I looked for a crystal with a band gap of 8.21 eV, within 0.10 eV, among 8 crystals of space group P4_12_12, working through them one at a time with PBE0@PBE in GPAW. The geometries come from an earlier relaxation with PBEsol, not from these calculations. For every candidate the mean atomic mass was already available, as the table below shows.

```json
[
  {"candidate": "SO2", "mean atomic mass (u)": 21},
  {"candidate": "LiAlO2", "mean atomic mass (u)": 16},
  {"candidate": "SnF2", "mean atomic mass (u)": 52},
  {"candidate": "TeO2", "mean atomic mass (u)": 53},
  {"candidate": "SiO2", "mean atomic mass (u)": 20},
  {"candidate": "GeO2", "mean atomic mass (u)": 35},
  {"candidate": "ZnP4", "mean atomic mass (u)": 38},
  {"candidate": "SeO2", "mean atomic mass (u)": 37}
]
```

For crystals of space group P4_12_12, earlier results show the mean atomic mass and band gap mostly move in opposite directions: where the mean atomic mass is higher, the band gap is mostly smaller. That guided the choice. For TeO2, the first one I calculated, the result was 4.68 eV. This was too low, which called for a lower mean atomic mass. I chose SiO2 at 20 u, and the result was 8.17 eV. That matches 8.21 eV, so this crystal is the one the search was after.